## Finding the pressure that gives B2SbP (P-4m2) a chosen lattice parameter a

Our question: at what pressure does the lattice parameter a of B2SbP (P-4m2) reach 3.4141 Å, within 0.0030 Å? We answer it with PET-OMat-S calculations in UPET 0.3.1. We can only run the calculation at a fixed set of settings. These are 0, 2, 4, 6 and 8 GPa.

The first run is at 0 GPa. It gives 3.4672 Å. Physics tells us that pressure usually shortens the lattice parameters. The value is too high, so we step to 2 GPa. The result is 3.4486 Å. From a straight line through the last two results, we expect the target near 5.7 GPa. The nearest setting on offer is 6 GPa. There we get 3.4148 Å. That is within the tolerance, so the search ends.